**Screening crystals of space group R-3m for a target Young's modulus**

I looked for a Young's modulus of 110.0 GPa, within 3.0 GPa, among 13 crystals of space group R-3m. Each candidate was calculated in turn, using PBE+D3(BJ) in the unnamed plane-wave code.

The table lists the mean nearest-neighbour distance of every candidate. These values come from earlier calculations.

| candidate | mean nearest-neighbour distance (Å) |
|---|---|
| BP | 1.854 |
| ZnPbI4 | 3.049 |
| Bi2Te2Se | 3.057 |
| NaBiSe2 | 2.956 |
| V2Mo2O11 | 1.774 |
| In2Se3 | 2.720 |
| GaS | 2.344 |
| Bi2Te2S | 3.010 |
| Bi3SbS6 | 2.734 |
| ZnCl2 | 2.469 |
| InP | 2.391 |
| Bi2Te2O | 2.821 |
| AlP | 2.299 |

Earlier results for crystals of space group R-3m show that those with a larger mean nearest-neighbour distance mostly have a lower Young's modulus. I used that to pick the next candidate.

The first run was for GaS. It gave a Young's modulus of 53.3 GPa. Too low. Next was BP, with a smaller mean nearest-neighbour distance of 1.854 Å. The result was 371.5 GPa. From the last two results, a linear estimate suggests a mean nearest-neighbour distance of about 2.257 Å. So I ran AlP, whose mean nearest-neighbour distance of 2.299 Å is closest. That gave 109.8 GPa. This one fits, so I stopped here.